We run the chgnet package with CHGNet 0.3.0 on BiSbTe2S (single layer) and change the biaxial strain in its plane until the film height lands on 6.92 Å, within 0.01 Å. We can only run calculations at -1, -0.5, 0, +0.5 and +1 %, so those are the settings we have to work with.

The first run, at 0 %, gives 6.99 Å. That lands above the target. To see which way to go, we run a second time at +0.5 % and get 6.92 Å. We are within the tolerance now, so we can stop. In total it takes two runs.